# Searching crystals of space group C2/m for a wanted band gap

In this part we want to find which of 11 crystals of space group C2/m has a band gap of 1.5 eV, within 0.1 eV. The band gap is calculated for one candidate at a time with r2SCAN in VASP 6.6.1. The structures we used were relaxed beforehand with a different method, PBE.

For every candidate the mean atomic mass is already known, and we list it here.

| candidate | mean atomic mass (u) |
|---|---|
| Zr2Ti3N5 | 40 |
| BaSrAl8 | 44 |
| Pt2RhTe6 | 140 |
| TiZn2SnO6 | 39 |
| AlGaCu2O4 | 36 |
| Cr2FeAuO4 | 53 |
| Lu4ZrSe4O4 | 90 |
| Zn2P2O7 | 28 |
| Pb8Te7Se | 164 |
| WMo5N6 | 62 |
| MgGeO2 | 32 |

Our choice was guided by earlier results for crystals of space group C2/m, where those with a higher mean atomic mass mostly have a smaller band gap.

1. The first candidate is Zr2Ti3N5, and its band gap comes out as 0.0 eV.
2. This is lower than we want, so we went to Zn2P2O7, whose mean atomic mass of 28 u is lower. We get 4.2 eV.
3. The linear estimate from the last two results is a mean atomic mass of about 36 u. We chose AlGaCu2O4, the nearest of those left at 36 u, and got 1.6 eV.

This matches 1.5 eV within the tolerance, so the search is over.